This section identifies which of 13 crystals that contain gallium reaches a minimum direct gap of 1.0 eV to within 0.2 eV. Each candidate is calculated in turn with HSE06 in the unnamed plane-wave code. The geometries entering these calculations had been relaxed with PBE.

For each candidate, the mean atomic mass is available in advance, as listed below.

| candidate | structure | mean atomic mass (u) |
|---|---|---|
| Ga3In2Sb5 | C2 | 104.8 |
| YGa2N3 | Cmcm | 45.1 |
| Al2Ga2As3P | R3m | 56.1 |
| GaAuAsCl | I2_12_12_1 | 94.3 |
| Ba2NbGaO6 | Pmm2 | 53.3 |
| Ga3In2As5 | C2 | 81.3 |
| AlGa2N3 | P6_3mc | 34.7 |
| Ga2AsP | P-4m2 | 61.3 |
| AlGaIn2As4 | P3m1 | 78.3 |
| GaHO2 | Pnma | 25.7 |
| ScGaIn2O6 | R3 | 44.0 |
| GaN | zinc blende | 41.9 |
| Al3GaO6 | R3 | 24.7 |

The choice of candidates follows a trend from earlier results for crystals that contain gallium: a higher mean atomic mass mostly comes with a smaller minimum direct gap.

The calculation begins with AlGa2N3 and yields 3.6 eV. Being above the target, the result calls for a higher mean atomic mass. The next candidate, AlGaIn2As4 at 78.3 u, gives 0.5 eV. Since the result falls short of the target, the next candidate has a lower mean atomic mass. This is Ga2AsP (61.3 u), which gives 1.7 eV. The results indicate that the wanted crystal should have a mean atomic mass between 61.3 u and 78.3 u, in line with the rule used to select candidates. None of the candidates not yet computed lies in this range. The closest value obtained was 0.5 eV, for AlGaIn2As4, with 1.0 eV as the target. The search comprised three runs in total.